In this exercise, we look for the biaxial strain in the (001) plane at which Zr3HfO8 (P-4m2) has a density of 6.94 g/cm³, to within 0.01 g/cm³. The calculations use PBE in GPAW. In this exercise, calculations are limited to -0.8, 0, +0.8 and +1.6 %.

Our first run is at 0 %. The result is 7.03 g/cm³.

At this point the result is too high, and stretching a crystal usually lowers its density. The search therefore continues with +0.8 %, which yields 6.94 g/cm³. The result is within the tolerance, and the search is finished after two runs.